Finding the biaxial strain in the (0001) plane at which Al2PN (R3m) reaches a target volume per atom

The question here is at which biaxial strain in the (0001) plane the volume per atom of Al2PN (R3m) reaches 14.70 Å³, within 0.03 Å³, and we answer it with PBE+D3(BJ) calculations in Quantum ESPRESSO 7.5. We're limited here, because the only settings available for a run are -2.4, -1.6, -0.8 and 0 %.

Our opening run at 0 % yields 14.87 Å³.

The value so far is too high, and since stretching a crystal usually gives it more volume, the next setting to try is -0.8 %, which gives 14.69 Å³.

That result is within the tolerance, and the search ends.